The question is which of 11 crystals that contain cadmium has a Debye temperature of 222.97 K, within 6.00 K. The Debye temperature was calculated for one candidate at a time, with PBE in VASP 6.6.1. From earlier calculations, the volume per atom is already available for all candidates:

| candidate | structure | volume per atom (Å³) |
|---|---|---|
| MgZnCdTe3 | P3m1 | 33.4 |
| ZnCdHg2SeS3 | Pmm2 | 25.7 |
| Zn2CdHgS4 | P3m1 | 23.3 |
| ZnCdHgS3 | Cm | 24.2 |
| Mg4CdS5 | R3m | 23.6 |
| Cd2SnO4 | Imma | 14.7 |
| Cd4Te3Se | P-43m | 34.6 |
| La2CdS4 | spinel | 29.2 |
| MgCd2Se2S | P-3m1 | 21.8 |
| ZnCd2S3 | P3m1 | 24.1 |
| CdCl2 | I-42d | 34.4 |

Among crystals that contain cadmium, a larger volume per atom has generally gone together with a lower Debye temperature in earlier results. The selection here is guided accordingly. Starting with Cd2SnO4, the result is 331.45 K. Since the result is above the target, I chose a crystal with a larger volume per atom, namely ZnCd2S3 (24.1 Å³), which gave 247.43 K. A linear estimate from the last two points places the target near a volume per atom of 26.8 Å³. The closest remaining candidate is ZnCdHg2SeS3, at 25.7 Å³, which yielded 195.61 K. A linear estimate from the last two results points to a volume per atom near 24.9 Å³. The closest remaining candidate is ZnCdHgS3, at 24.2 Å³, which gives 225.83 K. This is the crystal in question, and the search ends after four runs.